A target band gap among crystals that contain zirconium

The task is to pick from 12 crystals that contain zirconium the one whose band gap is 4.25 eV, to within 0.20 eV. Each candidate in turn is calculated with r2SCAN, using VASP. Before these calculations, each structure was relaxed with PBE. The table gives the known mean atomic mass of each candidate.

```
candidate           mean atomic mass (u)
ZrHfSiGeO8 (I-4m2)                    42
Zr3CN (R3c)                           60
SrZr2PbO6 (I-42m)                     57
Zr2SiGeO8 (I-4)                       34
Ba3ZrTi2O9 (Amm2)                     50
Zr4AlCdC2 (P-6m2)                     66
Zr2HfTiSe8 (P-42m)                    87
ZrSn3O8 (Fmm2)                        48
LiLaZrHfO6 (I-4)                      51
Zr3HfSi4S4 (I4mm)                     58
Zr2HfCN2 (I4mm)                       67
ZrTa4C5 (R-3m)                        88
```

Among crystals that contain zirconium, those with a higher mean atomic mass mostly have a smaller band gap, according to earlier results. The search follows this.

The first candidate is ZrTa4C5. Its band gap comes out as 0.00 eV. The value is too low. Next comes SrZr2PbO6, whose mean atomic mass is lower, at 57 u. It gives 3.85 eV. With a straight line through the last two results, we expect the target near a mean atomic mass of 54 u. We take LiLaZrHfO6 (51 u) and get 4.28 eV. This crystal fits. No further candidate is needed.